Finding the strain along [001] under uniaxial stress that gives W3Mo2 (Fmmm) the wanted volume per atom

The goal is a volume per atom of 15.306 Å³ for W3Mo2 (Fmmm), within 0.009 Å³. We change the strain along [001] under uniaxial stress and calculate the volume per atom with LDA, using SIESTA. The available settings are -1.5, -0.75, 0, +0.75 and +1.5 %. No other values can be used.

Run 1 is at 0 %. We get 15.349 Å³. The value so far is too high. Since stretching a crystal usually gives it more volume, we move to -1.5 %. It gives 15.264 Å³. A linear estimate from the last two runs gives about -0.76 %. The nearest setting available is -0.75 %. There we get 15.306 Å³. That meets the target of 15.306 Å³. No more runs are needed.